The question was which of 9 crystals of space group I-4m2 that contain sulfur had a formation energy of -0.399 eV/atom, within 0.030 eV/atom. The formation energy was calculated for one candidate at a time with PET-OMAD-S in UPET. The mean atomic mass of each candidate was already known and is listed in the following table.

| candidate | mean atomic mass (u) |
|---|---|
| Be5SeS4 | 25.2 |
| BeHg2SeS2 | 92.2 |
| GeBi2S4 | 88.4 |
| Mg5Se4S | 46.9 |
| Zn4BeS5 | 43.1 |
| ScGeSbS4 | 52.5 |
| Zn8Te4SeS3 | 75.5 |
| BeCd2Te2S | 86.8 |
| YGeSbS4 | 58.8 |

Among crystals of space group I-4m2 that contain sulfur, earlier results had shown that a higher mean atomic mass was mostly accompanied by a higher formation energy. I used this to choose the next candidate. First, GeBi2S4 was calculated, with a result of -0.272 eV/atom. The value exceeded the target, and Zn8Te4SeS3, whose mean atomic mass of 75.5 u was lower, was calculated next. It gave -0.545 eV/atom. A straight line through the last two results gave about 82.4 u for the mean atomic mass at the target. The candidate left closest to this was BeCd2Te2S, at 86.8 u, and it gave -0.416 eV/atom. With this result the crystal being looked for had been found, after three runs.